I want to find the biaxial strain in its plane at which MoS2 (single layer) has a maximum zone-centre phonon frequency without LO shift of 504.7 cm⁻¹, within 0.5 cm⁻¹. For this I use REBO in LAMMPS. Runs are possible at -1.2, 0, +1.2 and +2.4 %, and at no other settings.

I begin at 0 %, which gives 502.6 cm⁻¹. That is too low, and a single run does not tell me which way to go, so I try +1.2 % next. This gives 499.5 cm⁻¹. A straight line through the last two runs reaches the target at about −0.8 %. The nearest setting available is −1.2 %, which gives 504.8 cm⁻¹. This is close enough to the target of 504.7 cm⁻¹, and the search ends after three runs.

The table below lists all the runs I have just described, in the order in which I made them.

```
strain (%),"max. phonon at Γ, no LO shift (cm⁻¹)"
0,502.6
1.2,499.5
-1.2,504.8
```